Which of the films with (11-20) faces has the ionisation energy we need

Out of 11 films with (11-20) faces, we want the one with an ionisation energy of 3.56 eV within 0.09 eV. The ionisation energy comes from PBEsol calculations in Quantum ESPRESSO, done candidate by candidate.

Earlier calculations give the band gap for each candidate, as listed below.

| candidate | crystal structure | film | band gap (eV) |
|---|---|---|---|
| LaGaO3(11-20) | R-3c | 8.3 Å | 2.8 |
| AlP(11-20) | wurtzite | 7.7 Å | 1.8 |
| BeCdSeS(11-20) | R3m | 7.7 Å | 2.3 |
| CaCuP(11-20) | P6_3/mmc | 4.0 Å | 0.9 |
| Cd5TeSeS3(11-20) | R3m | 6.4 Å | 1.6 |
| TiAlN2(11-20) | P3m1 | 6.3 Å | 0.4 |
| Zn2SeS(11-20) | P3m1 | 5.8 Å | 2.5 |
| HfSiC2(11-20) | P6_3mc | 6.7 Å | 1.0 |
| AlGaPN(11-20) | P3m1 | 6.9 Å | 1.5 |
| AlGaInN3(11-20) | P3m1 | 9.8 Å | 1.0 |
| Si3Ge(11-20) | R3m | 7.8 Å, H-capped | 1.1 |

Earlier results for films with (11-20) faces show that those with a larger band gap mostly have a higher ionisation energy. We use this to guide the choice among the candidates. First up is LaGaO3(11-20), with a result of 6.24 eV. Too high. The next candidate is HfSiC2(11-20), with a smaller band gap of 1.0 eV, and it gives 3.87 eV. From the two latest results, a straight line gives a band gap of roughly 0.8 eV. Among those left, CaCuP(11-20) is nearest with 0.9 eV, and its result is 3.84 eV. Above target, so we go to TiAlN2(11-20), whose band gap is smaller at 0.4 eV. Result: 3.55 eV. The result lies within the tolerance, so this crystal is the one we wanted.